Setting the density of Zn3Te2Se (Cmc2_1) by variation of biaxial strain in the (001) plane

The biaxial strain in the (001) plane giving a density of 5.352 g/cm³ ± 0.010 g/cm³ for Zn3Te2Se (Cmc2_1) is sought. Runs are made with Stillinger-Weber in LAMMPS. Runs are possible only at the following settings: 0, +1.5, +3 and +4.5 %.

A first run at 0 % gives 5.544 g/cm³. The value so far is too high. Since stretching a crystal usually lowers its density, the next setting was taken on the side this indicates: +1.5 %, which gave 5.448 g/cm³.

By a straight line through the two latest results, the target lies at about +3.0 %. The run at +3 %, nearest to it, gives 5.357 g/cm³. The value is within the tolerance, and the search was stopped here, after three runs.